At which biaxial strain in the (10-10) plane does the density of ZnCdO2 (P3m1) reach 6.319 g/cm³, within 0.005 g/cm³? Calculations with PBEsol+U in the unnamed plane-wave code answer this. Only the values -0.75, 0, +0.75 and +1.5 % can be sampled in the calculations.

The first run, at 0 %, gives 6.285 g/cm³. The value so far is too low. We know that stretching a crystal usually lowers its density. The next run therefore used -0.75 %. It gave 6.317 g/cm³. This result lies close enough to the target of 6.319 g/cm³. The search stops after two runs.